We search 9 crystals that contain sodium for one with a mean nearest-neighbour distance of 2.2741 Å, within 0.0300 Å, and calculate each candidate in turn with SevenNet-l3i5 in SevenNet 0.13.0. Below, each candidate comes with its known mean atomic mass.

| candidate | mean atomic mass (u) |
|---|---|
| CsNa2Bi (Heusler) | 97.0 |
| NaNb4O5F (P4/mmm) | 44.9 |
| NaAlSiO4 (P6_3) | 20.3 |
| KNaNbSbO6 (Pmmm) | 37.3 |
| KNa2IrF6 (Fm-3m) | 39.1 |
| NaAuSe (Cmme) | 99.6 |
| NaAl2CuO4 (P-6m2) | 25.6 |
| NaLiSe2 (P3m1) | 47.0 |
| NaLi2F3 (I4/mmm) | 15.6 |

The choice of candidates follows earlier results for crystals that contain sodium, in which those with a higher mean atomic mass mostly show a larger mean nearest-neighbour distance. First comes CsNa2Bi, with a result of 3.5699 Å. We need a lower result, so we take NaAl2CuO4, with a lower mean atomic mass of 25.6 u. The calculation gives 1.9277 Å. From the last two points, a straight line gave about 40.7 u for the mean atomic mass at the target. KNa2IrF6, with 39.1 u, was nearest among those left and gave 2.2940 Å. That makes this crystal the one we want, and we stop here.